Which of the 11 films that contain hydrogen has an ionisation energy of 4.409 eV, within 0.080 eV? To answer this, candidates were calculated one after another with HSE06 in VASP. The geometries were taken from earlier relaxations performed with PBEsol.

Prior calculations have established the band gap of all the candidates, and we summarise them as follows.

\begin{tabular}{lrrr}
\hline
candidate & crystal structure & film & band gap (eV) \\
\hline
CaHF(110) & half-Heusler & 11.5 Å & 4.79 \\
CuH(11-20) & wurtzite & 8.5 Å & 1.76 \\
CaH2(010) & Pnma & 5.3 Å & 3.94 \\
KH(110) & rock salt & 15.9 Å & 3.27 \\
Ba2PtH6(110) & Cmce & 8.2 Å & 2.96 \\
YbH2(110) & Pnma & 8.9 Å & 3.94 \\
SrCaH4(010) & – & 14 Å, H at the surface & 3.50 \\
SiGe2H(001) & – & 10 Å, H-capped, H at the surface & 1.65 \\
Cs3H3Br2F4(100) & – & 9 Å, Br at the surface & 5.29 \\
Sr2Ca2H7F(010) & – & 14 Å, F at the surface & 3.46 \\
Sr3H2F4(111) & – & 10 Å, H at the surface & 5.39 \\
\hline
\end{tabular}

For films that contain hydrogen, previous calculations indicate that those with a larger band gap mostly also have a higher ionisation energy, and the next candidate was chosen on this basis.

The initial candidate was CaH2(010), whose ionisation energy came out at 4.916 eV. The result lies above the target. The next candidate, KH(110), has a smaller band gap (3.27 eV) and gave 4.118 eV. Joining the last two results by a straight line gives a band gap of approximately 3.51 eV for the target. The candidate nearest to this, SrCaH4(010) (3.50 eV), returned 4.502 eV. A straight line through the last two results places the target at a band gap of about 3.44 eV. Of the remaining candidates, Sr2Ca2H7F(010) (3.46 eV) comes closest, and it gave 4.433 eV. This crystal thus satisfies the target of 4.409 eV and concludes the search.